Using SevenNet-0 in SevenNet 0.13.0, we vary the strain along [100] under uniaxial stress for ZnAuP3 (C2/m) until its volume per atom comes to 19.018 Å³, within 0.020 Å³. Only the settings -3, -1.5, 0, +1.5 and +3 % are available for runs.

The first run, at +3 %, gives 19.090 Å³.

Because stretching a crystal usually gives it more volume, a value that is too high calls for +1.5 % next. This run gives 19.006 Å³.

This is within the tolerance, so the search ends here.